At which biaxial strain in the (010) plane does the mean nearest-neighbour distance of SiSn (Fmmm) reach 2.5115 Å, within 0.0020 Å? Calculations with PBEsol in GPAW can answer this. Runs were possible at a fixed set of settings only. These were -3.6, -2.4, -1.2 and 0 %.

We start at −3.6 %. The result is 2.4755 Å. The current value is too low. Here the physics helps, since stretching a crystal usually moves its atoms apart. The next setting is therefore −2.4 %. It gives 2.4877 Å. A linear estimate puts the target at roughly −0.1 %. We try 0 %, the nearest setting, and get 2.5122 Å. This is close enough to the target of 2.5115 Å. The search stops after three runs.